## Target volume per atom of Zr2Al3C4 (P6_3/mmc) via control of biaxial strain in the (11-20) plane

Objective: find the biaxial strain in the (11-20) plane at which the volume per atom of Zr2Al3C4 (P6_3/mmc) reaches 12.386 Å³ within 0.040 Å³. Each run is a PBE calculation in VASP 6.6.1. Runs are available only at the following settings: -2, -1, 0, +1 and +2 %.

Starting at 0 %, the result is 12.093 Å³. As stretching a crystal usually gives it more volume, a value that is too low indicates on which side to continue. The next run uses +1 % and yields 12.277 Å³. A straight line through the last two runs reaches the target at about +1.6 %. The nearest available setting is +2 %, which gives 12.465 Å³. The search ends without a setting that satisfies the tolerance. Adjacent settings +1 % and +2 % bracket the target of 12.386 Å³, but both miss it by more than the tolerance. +2 % comes closest, with 12.465 Å³. By linear interpolation, the target would be reached at about +1.6 %.